Our task is to find, among 11 crystals of space group P4/mmm that contain sulfur, a crystal with a formation energy of -0.335 eV/atom, within 0.040 eV/atom. Each candidate gets its own PBE calculation in VASP.

We know the volume per atom of every candidate from earlier calculations. The table shows them.

```
candidate   volume per atom (Å³)
HfTi2PbS6                 20.152
HgPb3Te2S2                30.555
VZnSO2                    13.707
Ca2CdCuS4                 20.970
GePb3Te2S2                29.802
KLaRu2S6                  20.758
InTlSeS                   25.550
RbHf2AlS6                 25.777
ScFe2CuS4                 16.145
CdPb3Te2S2                30.007
ZnPb3Te2S2                29.206
```

Among crystals of space group P4/mmm that contain sulfur, a larger volume per atom mostly goes with a higher formation energy, judging by earlier results. That guides our choice here.

1. Our first calculation, for HfTi2PbS6, gives a formation energy of -0.723 eV/atom.
2. That lands too low. We choose RbHf2AlS6, which has a larger volume per atom of 25.777 Å³, and get -1.180 eV/atom.
3. That goes against the rule of thumb: RbHf2AlS6 takes us away from the target. Clearly volume per atom isn't the whole story, so we continue. Since we're below the target, we try HgPb3Te2S2, with its larger volume per atom of 30.555 Å³. It gives -0.294 eV/atom.
4. Fitting a straight line to the last two results, we land at a volume per atom of roughly 30.334 Å³. Among those left, CdPb3Te2S2 is closest with 30.007 Å³, and it gives -0.357 eV/atom.

That is the one we want, so we stop the search after four runs.